We look for the biaxial strain in the (001) plane at which FeCoNiPt (Pmmm) has a mean nearest-neighbour distance of 2.5189 Å, within 0.0030 Å, and run PBEsol calculations in VASP 6.6.1 to find it. For this question, the data set offers runs at -1, 0, +1 and +2 % and nowhere else.

A first run at +1 % returns 2.5678 Å. The value so far is too high. Since stretching a crystal usually moves its atoms apart, the search moves to -1 %, which gives 2.5170 Å. This lies within the tolerance, so the search stops.